# Finding the strain along [010] under uniaxial stress that gives CuAg5Sn2 (Pmm2) a set volume per atom

For CuAg5Sn2 (Pmm2), we search for the strain along [010] under uniaxial stress that brings the volume per atom to 17.430 Å³. A result within 0.004 Å³ counts as a match. The method is PET-OMAD-S, and the program is UPET. The runs are limited to -1, -0.5, 0, +0.5 and +1 %.

We start at 0 %. The result is 17.412 Å³. The value so far is too low. We know that stretching a crystal usually gives it more volume. So the next run used +1 %. It gave 17.451 Å³. The last two runs give a linear estimate of about +0.46 %. The nearest available setting is +0.5 %. It gives 17.429 Å³. This is within the tolerance of the target, so the search ends.

All the runs described above are listed here in order.

| strain (%) | volume per atom (Å³) |
|---|---|
| 0 | 17.412 |
| 1 | 17.451 |
| 0.5 | 17.429 |